# Choosing among crystals of space group I-4 by their effective hole masses

Among 11 crystals of space group I-4, we look for one with an effective hole mass within 0.01 mₑ of 0.20 mₑ. Calculations with r2SCAN in GPAW are run for one candidate at a time. The crystal structures were relaxed beforehand with PBEsol. The table below lists the minimum direct gap of every candidate, taken from earlier calculations.

| candidate | minimum direct gap (eV) |
|---|---|
| MgGaInTe4 | 1.69 |
| Ga2CdS4 | 2.82 |
| BPS4 | 2.68 |
| Al2HgTe4 | 1.66 |
| CaGaInTe4 | 1.10 |
| YPS4 | 2.51 |
| ZnGa2S4 | 3.02 |
| ZnGa2Te4 | 1.59 |
| Ga2HgTe4 | 1.23 |
| InPS4 | 2.89 |
| BPSe4 | 1.83 |

The choice is guided by earlier results for crystals of space group I-4, in which a larger minimum direct gap mostly comes with a larger effective hole mass.

We begin with ZnGa2Te4. Its effective hole mass comes out as 0.23 mₑ.

This is too high, so the next candidate should have a smaller minimum direct gap: Ga2HgTe4, with 1.23 eV. It gives 0.20 mₑ.

This crystal meets the target of 0.20 mₑ within the tolerance, so it is the one we wanted.